**Finding the biaxial strain in the (0001) plane at which InN (wurtzite) reaches a target phonon-limited electron mobility at 300 K in the strained plane**

Here is how I found the biaxial strain in the (0001) plane at which InN (wurtzite) has a phonon-limited electron mobility at 300 K in the strained plane of 5592.08 cm²/(V s), to within 50.00 cm²/(V s). All runs were done with PBEsol in Quantum ESPRESSO. For the mobility, the bands were fitted to HSE06 in VASP, and the electron–phonon couplings come from a GGA in Quantum ESPRESSO. Runs are possible only at -1.5, 0, +1.5 and +3 %, so that is the set of settings to choose from.

To begin with I tried 0 %, which gave 5200.42 cm²/(V s). It was too low, and without a second point I had no idea which way to go, so I ran +1.5 % as well, giving 5499.38 cm²/(V s). Going on in the same direction, to +3 %, seemed the natural next step, since the last one had not gone far enough. The result there was 5726.99 cm²/(V s). The search ended without a match. The target of 5592.08 cm²/(V s) lies between the results for the neighbouring settings +1.5 % and +3 %, but neither comes within the tolerance. +1.5 % is the closer one, giving 5499.38 cm²/(V s). Interpolating linearly between the two, the target would be reached at about +2.1 %.